## Tuning the lattice parameter a of Li3Sb (P6_3/mmc) by share of Sb replaced by As

For Li3Sb (P6_3/mmc), the share of Sb replaced by As giving a lattice parameter a of 4.364 Å, within 0.010 Å, is located through PBEsol calculations in GPAW. Only the following settings are available for runs: 0, 33.3, 50, 83.3 and 100 %.

Run 1 is at 50 %: 4.511 Å. Above target, direction unknown. Next run at 100 %: 4.357 Å.

This is close enough to 4.364 Å. The search is complete. Exactly 4.364 Å corresponds to roughly 97.7 %, by interpolation between the runs.